Sought: the biaxial strain in the (11-20) plane at which NiRuGe4 (R-3m) has a mean nearest-neighbour distance of 2.470 Å, within 0.001 Å. Calculated with PBEsol in Quantum ESPRESSO 7.5. Calculations can be run at 0, +1, +2 and +3 % only.

At +2 % the result is 2.475 Å.

The current value is too high. It is known that stretching a crystal usually moves its atoms apart. The next setting is therefore +1 %, giving 2.470 Å.

The result is within the tolerance, and the search stops.